### Tuning the mean nearest-neighbour distance of ZnS (zinc blende) by pressure

This run series determines the pressure at which the mean nearest-neighbour distance of ZnS (zinc blende) reaches 2.340 Å, within 0.002 Å. Each run is an AM05 calculation in SIESTA. Calculations are restricted to the settings 0, 1.5, 3 and 4.5 GPa.

The search starts at 1.5 GPa. The result is 2.323 Å. The current value is too low. It is known that pressure usually brings the atoms closer together. The search therefore moves to 0 GPa, which gives 2.340 Å. This value lies within the tolerance. The search is complete after two runs.